Here, 11 crystals that contain silicon are candidates, and the task is to find one whose maximum zone-centre phonon frequency without LO shift is 494 cm⁻¹, within 5 cm⁻¹. Maximum zone-centre phonon frequency without LO shift is calculated for each in turn with LDA in CP2K.

Each candidate's mean nearest-neighbour distance, known from earlier calculations, is given in the following table.

| candidate | structure | mean nearest-neighbour distance (Å) |
|---|---|---|
| Si2Ge3Sn | I-4m2 | 2.4232 |
| Si5Sn | Cmc2_1 | 2.3611 |
| Si3Sn | Fmm2 | 2.3926 |
| Ti2SiGe | Pmmm | 2.5848 |
| Si5Sn2Pb | Cmm2 | 2.4545 |
| Si5Sn | P-3m1 | 2.3708 |
| Si5Ge3 | P-43m | 2.3529 |
| CdSiAs2 | I-42d | 2.4168 |
| Si7Sn | R3 | 2.3564 |
| SiSn | P6_3mc | 2.5575 |
| Si5Ge3 | Amm2 | 2.3523 |

Among crystals that contain silicon, a larger mean nearest-neighbour distance has mostly gone with a lower maximum zone-centre phonon frequency without LO shift in earlier results. The search uses this as a guide.

1. Starting with SiSn, the maximum zone-centre phonon frequency without LO shift comes out as 360 cm⁻¹.
2. Too low. Next comes Si7Sn, whose mean nearest-neighbour distance is smaller at 2.3564 Å, and it gives 475 cm⁻¹.
3. Since the result is too low, Si5Ge3 (Amm2) is chosen for its smaller mean nearest-neighbour distance (2.3523 Å). It gives 489 cm⁻¹.

Here the result falls within the tolerance, identifying this crystal as the one looked for.